Search over thickness of a film with (100) faces for a chosen electron affinity of BeO (P4_2/mnm)

At which thickness of a film with (100) faces does the electron affinity of BeO (P4_2/mnm) come to 1.15 eV, within 0.01 eV? The search answers this with PBE+D3 calculations in GPAW. The crystal structures had been relaxed with PBE before these calculations. Calculations are available only at 4.6, 7, 9.3 and 11.6 Å.

At 4.6 Å, the first run gives 1.43 eV. A value that is too high came from the first run. That run used a setting at the end of the range. The remaining candidates all lie on one side. 9.3 Å comes next. The result is 1.15 eV. The target of 1.15 eV is reached within the tolerance. The search ends after two runs.